Finding the strain along [100] under uniaxial stress that gives BiSb3Te3Se3 (R3m) a wanted uniaxial stress

Here we search for the strain along [100] under uniaxial stress that gives BiSb3Te3Se3 (R3m) a uniaxial stress of 0.44 GPa, within 0.08 GPa, using PET-MAD-S 1.6+D3(BJ) in UPET 0.3.1. Only the settings -1.6, -0.8, +0.8 and +1.6 % are available for runs.

At -1.6 %, the first result is -0.83 GPa. Because more stretching needs more tensile stress, a value that is too low points to +0.8 %. That run gives 0.39 GPa. This is within the tolerance, so the search stops here.